I wanted to find the pressure at which La2TiRuO6 (P4/mmm) had a mean nearest-neighbour distance of 2.105 Å, to within 0.001 Å, and ran SevenNet-l3i5 calculations in SevenNet 0.13.0 to find it. Runs were possible at 0, 2, 4, 6 and 8 GPa and at no other settings.

At 0 GPa, the first result was 2.126 Å. With the result too high, I used the fact that pressure usually brings the atoms closer together to pick the side of the next step. 4 GPa gave 2.112 Å. A straight line through the last two runs reached the target at about 6.0 GPa. The nearest available setting was 6 GPa, which gave 2.105 Å. The result was within the tolerance, which ended the search after three runs.